# Finding the biaxial strain in the (110) plane that gives SiO2 (rutile) a chosen transverse speed of sound

Our question is at what biaxial strain in the (110) plane the transverse speed of sound of SiO2 (rutile) reaches 7.04 km/s, allowing a tolerance of 0.01 km/s. To answer it, we run calculations with PBEsol in Quantum ESPRESSO. Only 0, +1, +2 and +3 % are available as settings for the runs, and any answer must be chosen from among them.

The first run is made at +1 % and gives a value of 6.99 km/s.

This is too low, but from a single run we cannot yet tell which way to go, so we make a second run at 0 %. It gives 7.04 km/s. The result lies within the tolerance, which means the search is finished. Reaching 7.04 km/s took two runs.